This entry records a search among 9 crystals of space group Cm that contain phosphorus for one with a transverse speed of sound of 2.3 km/s, within 0.1 km/s. Candidates are calculated one after another with MACE-MPA-0, using MACE. Earlier calculations give the following volume per atom for the candidates:

\begin{tabular}{lr}
\hline
candidate & volume per atom (Å³) \\
\hline
Cs4Si2As3P & 34.99 \\
Ga4SbAsP2 & 23.64 \\
Al4SbAsP2 & 23.21 \\
Al6Ga2As7P & 23.11 \\
B4SbAsP2 & 13.86 \\
AlIn5As2P4 & 26.45 \\
GaIn2P3 & 24.74 \\
Al3Ga2As3P2 & 22.33 \\
Al5Ga3As7P & 23.13 \\
\hline
\end{tabular}

Candidates are picked using a trend seen in earlier results for crystals of space group Cm that contain phosphorus, where a larger volume per atom mostly goes with a lower transverse speed of sound. First, GaIn2P3 is calculated: 2.7 km/s. The value is above the target. The next candidate has a larger volume per atom: AlIn5As2P4, at 26.45 Å³, which gives 2.5 km/s. The result exceeds the target, so a crystal with a larger volume per atom is needed. Cs4Si2As3P, with 34.99 Å³, gives 1.4 km/s. Search closed after three runs. On the evidence gathered, the wanted volume per atom should lie between 26.45 Å³ and 34.99 Å³. None of the candidates not yet calculated falls in that window. Of those calculated, AlIn5As2P4 came nearest, at 2.5 km/s.